The task is to find the strain along [010] under uniaxial stress at which Al5CoCu (Cm) has a volume per atom of 13.854 Å³. A deviation of 0.010 Å³ is allowed. Each run is a calculation with LDA, done in CP2K. Calculations are available only at -1.2, 0, +1.2 and +2.4 %.

The first run is at +1.2 %. It gives 13.774 Å³. We have a value that is too low. It is known that stretching a crystal usually gives it more volume. This points to +2.4 % as the next setting. That run gives 13.850 Å³. This meets the target of 13.854 Å³ within the tolerance. The search took two runs.